AlGa2N3 (P3m1): the shear strain between [1-100] and [0001] that gives a mean nearest-neighbour distance of 1.9336 Å within 0.0005 Å is sought. Each run uses PBE in VASP 6.6.1. Only 0, +2.25, +4.5 and +6.75 % are open for calculation.

First run at +2.25 % gives 1.9294 Å. The value falls short of the target. A probe at +4.5 % returns 1.9258 Å. The last two runs put the target at about -0.4 % on a straight line. The closest setting, 0 %, gives 1.9334 Å. This is within tolerance of the target, so the search ends.